The aim is to find, among 11 crystals that contain tin, a crystal whose volume per atom is 17.078 Å³ to within 0.800 Å³. Candidates are calculated one after another using PBEsol in VASP. Known values of mean atomic mass for the candidates are listed in the following table.

<table>
<tr><th>candidate</th><th>mean atomic mass (u)</th></tr>
<tr><td>In4Sn3Pb (I-42m)</td><td>127.8</td></tr>
<tr><td>SnPb2Te2Se (Imm2)</td><td>144.5</td></tr>
<tr><td>LaYSn6 (Fm-3m)</td><td>117.5</td></tr>
<tr><td>SrSnTe2 (P4/mmm)</td><td>115.4</td></tr>
<tr><td>Si3Ge2SnC2 (Pmm2)</td><td>46.5</td></tr>
<tr><td>La4Sn3 (I-43d)</td><td>130.3</td></tr>
<tr><td>Au2SnPbTe4 (I-4)</td><td>153.8</td></tr>
<tr><td>TiSn2BiO6 (Fm-3m)</td><td>59.0</td></tr>
<tr><td>Mn3Ge2Sn (P6/mmm)</td><td>71.5</td></tr>
<tr><td>Zn2Sn2TeSe3 (P4/mmm)</td><td>91.6</td></tr>
<tr><td>Si6GeSnO16 (Immm)</td><td>25.7</td></tr>
</table>

Previous calculations on crystals that contain tin show that a larger volume per atom is mostly found together with a higher mean atomic mass. The next candidate is chosen with this in mind.

For the first candidate, LaYSn6, the volume per atom comes out as 25.799 Å³. Being too high, the last result points to a lower mean atomic mass. Mn3Ge2Sn, with 71.5 u, is calculated next and gives 15.409 Å³. On a linear estimate from the last two results, a mean atomic mass of roughly 78.9 u is required. The nearest remaining candidate is Zn2Sn2TeSe3, at 91.6 u, which yields 23.533 Å³. For the target of 17.078 Å³, the mean atomic mass should lie between 71.5 u and 91.6 u, according to the results obtained and the rule applied throughout the search. No untried candidate falls within that window, and the search therefore ends here without a result. The closest value, 15.409 Å³, was found for Mn3Ge2Sn.